Calculations with LDA in CP2K 2026.2 were used to find which of 12 crystals of four elements has a formation energy of -0.1288 eV/atom, within 0.0300 eV/atom. We calculated one candidate at a time. The mean nearest-neighbour distance of each candidate is known from earlier calculations and is listed below.

| candidate | structure | mean nearest-neighbour distance (Å) |
|---|---|---|
| Co3Ni5Si3Ge | Pm | 2.2773 |
| MgAlGaSe4 | I-4 | 2.4170 |
| AlGa2In2As5 | R3m | 2.4679 |
| Ge2Bi2Te3S2 | Cm | 2.6458 |
| AlBAsN | R3m | 1.7770 |
| MgIn4CuS8 | F-43m | 2.4232 |
| AlBPN | R3m | 1.7540 |
| Bi2Sb2Te3Se3 | Cm | 2.8190 |
| ScInTe2H2 | Pmm2 | 2.2574 |
| ScGaCu2O4 | P-3m1 | 1.8725 |
| MgAg2SiSe4 | I-42m | 2.3977 |
| Al2Ga4As3P3 | P-4m2 | 2.3749 |

Earlier results for crystals of four elements show that those with a larger mean nearest-neighbour distance mostly have a higher formation energy. This trend guides the choice of candidates.

1. The first candidate was AlGa2In2As5, with a formation energy of -0.2867 eV/atom.
2. The value was too low. The next candidate, Ge2Bi2Te3S2, has a larger mean nearest-neighbour distance of 2.6458 Å, and it gave -0.1359 eV/atom.

It is therefore the crystal that was looked for. The search required two runs.